We search 13 films that contain zirconium for an ionisation energy of 7.21 eV, within 0.10 eV. Each candidate is calculated in turn with PBEsol in VASP. Earlier calculations provide the mean nearest-neighbour distance for each candidate, as listed in the table.

| candidate | crystal structure | film | mean nearest-neighbour distance (Å) |
|---|---|---|---|
| Sr2ZrHfO6(100) | I4/m | 5.7 Å | 2.080 |
| Ce2ZrO6(10-10) | P-3m1 | 13.0 Å | 2.160 |
| Sr2ZrTiO6(100) | I4/m | 8.4 Å | 2.043 |
| ZrGeO4(100) | Cmmm | 13.1 Å | 1.910 |
| CaZrNi2Sb2(11-20) | R3m | 6.5 Å | 2.563 |
| BaZrS3(11-20) | P3m1 | 8.9 Å | 2.556 |
| Li2ZrN2(10-11) | P-3m1 | 5.0 Å | 2.053 |
| Ba2ZrS4(100) | I4/mmm | 4.9 Å | 2.632 |
| Ca2ZrSnS6(010) | P2_1/c | 7.0 Å | 2.469 |
| BaSrZr2O6(100) | I-42m | 8.7 Å | 2.131 |
| ZrHfO4(010) | P2_1/m | 3.4 Å | 1.957 |
| ZrSnS4(110) | – | 8 Å, S at the surface | 2.442 |
| ZrTiO4(100) | Pmma | 5.8 Å | 1.917 |

Among films that contain zirconium, earlier results link a larger mean nearest-neighbour distance to a lower ionisation energy in most cases. This guides the search.

BaZrS3(11-20) is calculated first. It gives 4.39 eV.

This is too low. So a crystal with a smaller mean nearest-neighbour distance is next: ZrHfO4(010), with a mean nearest-neighbour distance of 1.957 Å. It gives 7.25 eV.

This is the crystal that was looked for. The search took two runs.